### Finding a target formation energy among crystals that contain cadmium

The task: among 11 crystals that contain cadmium, find a crystal with a formation energy of -0.584 eV/atom, within 0.040 eV/atom. The unnamed code with rVV10 calculates one candidate after another.

For each candidate, the mean nearest-neighbour distance is already known from earlier calculations:

| candidate | structure | mean nearest-neighbour distance (Å) |
|---|---|---|
| CdGe2SnO5 | P3m1 | 2.133 |
| ZnCd3Sn2O6 | P4mm | 2.223 |
| Cd3SnTe2Se2 | Pm | 2.918 |
| CdAsSe3 | R-3 | 2.470 |
| CdSn5S6 | Cmm2 | 2.694 |
| CdPdSb3 | I4mm | 2.905 |
| MgCd3Sn2S6 | P4mm | 2.658 |
| CdSnS2 | P4/mmm | 2.853 |
| Cd2FeBr5Cl | P3m1 | 2.738 |
| HfCdGe2O5 | P3m1 | 2.122 |
| CdSnTeSe | Pm | 2.903 |

To choose among the candidates, the search uses what earlier results show for crystals that contain cadmium, namely that a larger mean nearest-neighbour distance mostly comes with a higher formation energy.

For Cd2FeBr5Cl, the first candidate, the calculated formation energy is -0.986 eV/atom. The value falls short, so the search moves to a larger mean nearest-neighbour distance. Cd3SnTe2Se2, at 2.918 Å, returns -0.372 eV/atom. A straight line through the last two results puts the target at a mean nearest-neighbour distance of about 2.856 Å. Among the crystals left, CdSnS2 comes nearest with 2.853 Å, and it gives -0.595 eV/atom. This value meets the target of -0.584 eV/atom, so the search has found its crystal.